The question for this entry: which of 9 crystals that contain tungsten has a Fermi velocity of 7.5 ×10⁵ m/s, within 0.1 ×10⁵ m/s? We calculate the Fermi velocity with SCAN in GPAW, one candidate at a time.

The table below lists the mean nearest-neighbour distance of each candidate, taken from earlier calculations.

| candidate | structure | mean nearest-neighbour distance (Å) |
|---|---|---|
| TiTaW2 | Pmmm | 2.7172 |
| WAs | I4_1md | 2.5361 |
| WC | zinc blende | 2.0163 |
| WP | WC type | 2.4471 |
| TaVW2 | Pmmm | 2.7160 |
| WMo | Cmmm | 2.7196 |
| WMo | R-3m | 2.6903 |
| TaW2Mo | Pmmm | 2.7397 |
| WMo | CsCl type | 2.7241 |

Earlier results for crystals that contain tungsten show that those with a larger mean nearest-neighbour distance mostly have a higher Fermi velocity. We use this to guide the choice among the candidates. The first candidate is WMo (Cmmm). Its Fermi velocity comes out as 8.4 ×10⁵ m/s. That is too high, so next we take a crystal with a smaller mean nearest-neighbour distance: WAs, whose mean nearest-neighbour distance is 2.5361 Å. It gives 4.6 ×10⁵ m/s. Drawing a straight line through the last two points, we expect the target near a mean nearest-neighbour distance of 2.6761 Å. So we take WMo (R-3m) (2.6903 Å) and get 7.5 ×10⁵ m/s. That is within the tolerance, so this is the crystal we were looking for.